Among 15 crystals that contain magnesium, we look for a band gap of 1.8 eV, within 0.2 eV, and run WC in Quantum ESPRESSO 7.5 on one candidate at a time. The crystal structures stem from an earlier PBE relaxation. The known mean atomic mass of all candidates appears in the table below.

| candidate | structure | mean atomic mass (u) |
|---|---|---|
| CaMgF4 | P4/mmm | 23.40 |
| MgSiN2 | Pna2_1 | 20.10 |
| MgTi2O5 | Cmc2_1 | 25.00 |
| MgZnO2 | Cm | 30.42 |
| MgZn3Cd2O6 | P31m | 45.10 |
| CaMg2Sn2S5 | I4/mmm | 48.64 |
| Mg3AlBS6 | Pmn2_1 | 27.55 |
| Mg5SeS4 | R3m | 32.87 |
| CaMgAl8Co2 | Cmmm | 33.18 |
| MgAuP | P-62m | 84.08 |
| MgCd3S4 | P-43m | 61.22 |
| Mg5TeSe4 | I-4m2 | 56.50 |
| MgHgO2 | P3m1 | 64.22 |
| MgAgP | P-62m | 54.38 |
| BaCaMg2Zn2 | Amm2 | 59.46 |

The choice follows a trend in earlier results for crystals that contain magnesium: a higher mean atomic mass usually comes with a smaller band gap.

For MgHgO2, the first candidate, we obtain a band gap of 0.0 eV. Too low. The next candidate, MgZn3Cd2O6, has a lower mean atomic mass (45.10 u) and yields 0.6 eV. The value falls short, so we move to CaMgAl8Co2, with a lower mean atomic mass of 33.18 u. It returns 0.0 eV. Against expectation from the mean atomic mass, the value for CaMgAl8Co2 lies further from the target. We carry on with the search. Since the value lies below the target, we choose a lower mean atomic mass and calculate MgSiN2 (20.10 u), which gives 3.9 eV. A linear estimate from the last two results suggests a mean atomic mass of about 27.14 u. Among those left, Mg3AlBS6 is nearest, at 27.55 u. Its result is 2.4 eV. From a linear estimate, the target lies at a mean atomic mass of about 30.53 u. Among the candidates left, MgZnO2 is closest with 30.42 u, giving 1.7 eV. It is the crystal the search is after, so no further candidate is checked.